**The biaxial strain in its plane at which NbSn2BiO6 (single layer) reaches a chosen ionisation energy**

Using PBEsol as run in GPAW 26.7.0, calculations are performed for NbSn2BiO6 (single layer) at several values of the biaxial strain in its plane until its ionisation energy lies within 0.01 eV of 5.49 eV. Runs can be carried out only at 0, +0.8, +1.6 and +3.2 %, so the answer has to be found among these settings.

At 0 %, the first run gives a value of 5.56 eV. With the first run at an extreme setting and its value too high, all remaining choices lay on one side. Of these, +1.6 % was taken next. Its result was 5.51 eV.

The direction of the last step was right, but its size was not sufficient. At +3.2 %, further along, the calculation gives 5.46 eV. No available setting meets the target. The neighbouring settings +1.6 % and +3.2 % give results on either side of 5.49 eV, but both lie outside the tolerance. Of the two, +1.6 % comes closer, with 5.51 eV, and a linear interpolation between them places the target at about +2.24 %.